We search 12 crystals that contain gallium for a maximum zone-centre phonon frequency without LO shift of 325 cm⁻¹, with a tolerance of 7 cm⁻¹. Candidates are calculated one by one using PBE+D3(BJ) in the unnamed code.

For guidance we use the mean atomic mass, which is known for all candidates:

\begin{tabular}{lrr}
\hline
candidate & structure & mean atomic mass (u) \\
\hline
Ga2Tl2TeSe3 & P3m1 & 114.09 \\
GaIn2Se3 & P1 & 89.38 \\
GaInSe3 & R3m & 84.29 \\
Ga3InTe2Se2 & P3m1 & 92.14 \\
GaIn7TeSe7 & P3m1 & 97.12 \\
Ga4TeSe3 & P3m1 & 80.43 \\
Ga4Se3S & P3m1 & 68.48 \\
GaCuO2 & P4mm & 41.32 \\
Al3Ga5Se8 & P3m1 & 66.33 \\
Ga2Ag2TeSe3 & P3m1 & 89.96 \\
Ga8Te2Se3S3 & P3m1 & 71.63 \\
GaInTeSe & P-6m2 & 97.78 \\
\hline
\end{tabular}

Earlier results for crystals that contain gallium show that those with a higher mean atomic mass mostly have a lower maximum zone-centre phonon frequency without LO shift. This guides the choice of the next candidate. We start with GaCuO2 and obtain a maximum zone-centre phonon frequency without LO shift of 512 cm⁻¹. We need a lower value and therefore a higher mean atomic mass. The next candidate, GaInSe3 (84.29 u), yields 285 cm⁻¹. Drawing a straight line through the last two results gives a mean atomic mass of about 76.72 u for the target. Next, then, is Ga4TeSe3 (80.43 u), with 296 cm⁻¹. The value is too low. Ga8Te2Se3S3, with a lower mean atomic mass of 71.63 u, comes next and gives 315 cm⁻¹. The last two results, joined by a straight line, point to a mean atomic mass near 67.00 u. Running Al3Ga5Se8, whose mean atomic mass of 66.33 u is the nearest among those left, gives 413 cm⁻¹. A straight line through the last two results puts the target at a mean atomic mass of about 71.09 u. Of those left, Ga4Se3S comes nearest (68.48 u), and it gives 324 cm⁻¹. This crystal meets the target of 325 cm⁻¹, and the search stops here.